Searching crystals of space group I-4m2 for a target longitudinal speed of sound

The question is which of 8 crystals of space group I-4m2 has a longitudinal speed of sound of 3.820 km/s, to within 0.060 km/s. We answer it with PET-MAD-S 1.6 calculations in UPET 0.3.1, one candidate at a time. For each candidate, the volume per atom is known from earlier calculations and appears in the table below.

```
candidate   volume per atom (Å³)
Al8Sb4As3P                25.773
ZnCd2Se3                  26.673
ScBSe3                    20.650
ZnCd2S3                   23.283
AlIn2Sb2N                 25.538
Ga5As4P                   22.281
Ga2InSb3                  30.902
ZnCd2Te3                  32.844
```

Among crystals of space group I-4m2, a larger volume per atom mostly goes with a lower longitudinal speed of sound in earlier results. We use this trend to choose the next candidate. A first calculation for Al8Sb4As3P gives 5.189 km/s. Being above the target, this points to a crystal with a larger volume per atom, and Ga2InSb3, at 30.902 Å³, yields 3.781 km/s. This crystal is the one sought, and the search ends.